The task is to pick, from 16 crystals that contain indium, the one whose Young's modulus is 84.7 GPa within 4.0 GPa. We work through the candidates one by one, using PBEsol in the unnamed plane-wave code. The following table collects the mean nearest-neighbour distance of each candidate from earlier calculations.

```json
[
  {"candidate": "Al3GaIn2P6", "structure": "P31m", "mean nearest-neighbour distance (Å)": 2.3852},
  {"candidate": "ScIn5N6", "structure": "P31m", "mean nearest-neighbour distance (Å)": 2.1278},
  {"candidate": "AlGa2In3As2P4", "structure": "Cm", "mean nearest-neighbour distance (Å)": 2.4440},
  {"candidate": "GaIn3", "structure": "Cmmm", "mean nearest-neighbour distance (Å)": 3.0467},
  {"candidate": "GaIn3As2P2", "structure": "Amm2", "mean nearest-neighbour distance (Å)": 2.4947},
  {"candidate": "Sc3Ga4InO12", "structure": "C2/m", "mean nearest-neighbour distance (Å)": 1.9661},
  {"candidate": "MgIn2O4", "structure": "spinel", "mean nearest-neighbour distance (Å)": 2.0756},
  {"candidate": "Y4InAgHg2", "structure": "R-3m", "mean nearest-neighbour distance (Å)": 3.1263},
  {"candidate": "Li2InBS4", "structure": "I-4", "mean nearest-neighbour distance (Å)": 2.1236},
  {"candidate": "InAgTeSe", "structure": "P1", "mean nearest-neighbour distance (Å)": 2.7735},
  {"candidate": "Ga2InAs3", "structure": "P6_3mc", "mean nearest-neighbour distance (Å)": 2.4823},
  {"candidate": "GaIn3Sb3As", "structure": "Pmm2", "mean nearest-neighbour distance (Å)": 2.7016},
  {"candidate": "InAgSe2", "structure": "R-3m", "mean nearest-neighbour distance (Å)": 2.7856},
  {"candidate": "AlGa2In3Sb6", "structure": "C222", "mean nearest-neighbour distance (Å)": 2.7066},
  {"candidate": "AlGaIn2Sb3As", "structure": "Cm", "mean nearest-neighbour distance (Å)": 2.5994},
  {"candidate": "Li2ScInO4", "structure": "I-4m2", "mean nearest-neighbour distance (Å)": 2.1231}
]
```

Earlier results tell us something helpful about crystals that contain indium: those with a larger mean nearest-neighbour distance mostly have a lower Young's modulus. We let this guide the search.

The first candidate is MgIn2O4, and its Young's modulus comes out as 156.3 GPa. Too high. The next candidate should have a larger mean nearest-neighbour distance, so we take AlGaIn2Sb3As, at 2.5994 Å, and get 66.4 GPa. If the mean nearest-neighbour distance and the result were linked by a straight line, the target would sit at about 2.4928 Å. We choose GaIn3As2P2, whose mean nearest-neighbour distance of 2.4947 Å is closest, and get 81.3 GPa. We are now close enough to the target of 84.7 GPa, and this crystal is the one we wanted.